Target: a volume per atom of 10.5 Å³ for ZrO2 (P2_1/c), within 0.1 Å³. Setting varied: pressure. Method: PBEsol in VASP. Values are available at 0, 4, 8, 12 and 16 GPa. Other settings have no entries.

At 0 GPa, the first run gives 11.6 Å³. The value so far is too high. Since pressure lowers the volume per atom, the next run uses 8 GPa. It gives 11.0 Å³. A linear estimate places the target at about 14.7 GPa. So the next run is at 16 GPa, which gives 10.5 Å³. This is close enough to 10.5 Å³. The search is complete.